The aim is the strain along [1-100] under uniaxial stress giving ZnIn2S4 (P6_3mc) a mean nearest-neighbour distance of 2.4785 Å, within 0.0006 Å, found by optB88-vdW calculations in SIESTA. The runs are restricted to -3, -2, -1 and 0 %.

Run one, at 0 %, gives 2.4904 Å.

It is known that stretching a crystal usually moves its atoms apart. As the value obtained so far is too high, -2 % is chosen next and yields 2.4816 Å.

By a straight line through the two latest runs, the target lies at about -2.7 %, so -3 % is next, giving 2.4782 Å.

As this lies within the tolerance, no further runs are needed. The search took three runs.